## Control of the density of ZrC (zinc blende) by share of Zr replaced by Sn

At which share of Zr replaced by Sn does the density of ZrC (zinc blende) reach 5.7 g/cm³, within 0.1 g/cm³? We answer this with PBEsol calculations in GPAW. The accessible settings are restricted to 0, 25, 50, 75 and 100 %.

At 0 %, the result is 5.4 g/cm³. The first run, at an extreme setting, gave a value too low, so only settings on one side remain. 50 % is next and gives 6.0 g/cm³. A linear estimate from the last two runs points to about 25 %. We run the nearest setting, 25 %, and obtain 5.7 g/cm³. This meets the target of 5.7 g/cm³ within tolerance, ending the search after three runs.